The task is to find, among 14 crystals that contain tungsten, a crystal whose Grüneisen parameter is 1.746 within 0.010. Calculations with PET-OMAD-S in UPET treat one candidate after another.

Previous calculations supply the following values of bulk modulus:

```
candidate  structure  bulk modulus (GPa)
VW3            Fm-3m               265.6
WMo2          I4/mmm               272.5
W2Mo          I4/mmm               284.5
WMo3           Fm-3m               268.8
W3Si           Pm-3n               270.3
TaNbW2         F-43m               225.8
WSi2          I4/mmm               214.5
Ca2WMoO8         I-4                81.7
RuWN          P4/nmm               325.9
TaW2            Fmmm               252.8
Al3W2         I4/mmm               157.7
WMoSi4        P4/mmm               207.6
CrW        CsCl type               273.8
RuWGe2       Heusler               218.5
```

Previous work on crystals that contain tungsten shows that their bulk moduli and Grüneisen parameters mostly increase together, which guides the selection.

Starting with W2Mo, we obtain a Grüneisen parameter of 1.788. This is too high, so a crystal with a lower bulk modulus is next: CrW, with 273.8 GPa. It gives 1.822. Against the rule of thumb, CrW lies further from the target. Other factors than the bulk modulus play a part, and we go on. Since the value exceeds the target, VW3 follows, with a lower bulk modulus of 265.6 GPa. It yields 1.630. Since the value falls short of the target, WMo2 follows, with a higher bulk modulus of 272.5 GPa. It yields 1.737. That settles the search: this crystal is the one wanted.